For Co2NiPt5Si8 (Cm) I wanted the strain along [100] under uniaxial stress at which the volume per atom reaches 14.066 Å³, within 0.005 Å³. I searched for it with MACE-MPA-0 calculations in MACE 0.3.16. Runs can be done at -1, 0, +1 and +2 % and at no other setting.

The search began at 0 %, with a result of 13.991 Å³.

The current value is too low. Stretching a crystal usually gives it more volume, so I chose +2 % as the next setting. It gave 14.064 Å³.

Since this lies within the tolerance, no further runs were needed. The search took two runs in total.